**Which of the crystals that contain cerium has the target net spin moment per atom?**

We look for a crystal with a net spin moment per atom of 0.36 μB, give or take 0.01 μB, among 9 crystals that contain cerium. The net spin moment per atom is computed for one candidate after another, with r2SCAN in VASP. All calculations start from structures relaxed with PBEsol. We already have the density of states near the Fermi level for all candidates from earlier calculations. Here they are:

```
candidate,structure,DOS within 0.2 eV of the Fermi level (states/eV per atom)
CeAlSn,I4_1md,1.716
Ce3Ga,Cu3Au type,1.779
CeAlSi,I4_1md,0.371
CeCoSi,P4/nmm,1.011
LaCeH4,R-3m,0.428
CeZnSbO,P4/nmm,0.564
CeAl4,I4/mmm,1.360
Ce2CuO4,I4/mmm,0.505
CeTe,rock salt,3.775
```

Among crystals that contain cerium, a higher density of states near the Fermi level has mostly gone with a larger net spin moment per atom in earlier results. We use that to guide the choice.

First up is CeAlSi, with a net spin moment per atom of 0.34 μB. That is too low, so a crystal with a higher density of states near the Fermi level is next: Ce2CuO4, whose density of states near the Fermi level is 0.505 states/eV per atom. It gives 0.20 μB. With Ce2CuO4, the result went the wrong way despite the rule of thumb. The density of states near the Fermi level is not the whole story, but we continue. Since the result is too low, the next candidate has a higher density of states near the Fermi level. I chose CeAl4 (1.360 states/eV per atom), which gives 0.19 μB. The step to CeAl4 went against expectations and away from the target. The density of states near the Fermi level alone does not decide the outcome, and we continue from here. Since the value is too low, we choose CeAlSn, with a higher density of states near the Fermi level of 1.716 states/eV per atom. The calculation gives 0.36 μB. That matches the target of 0.36 μB, and the search ends after four runs.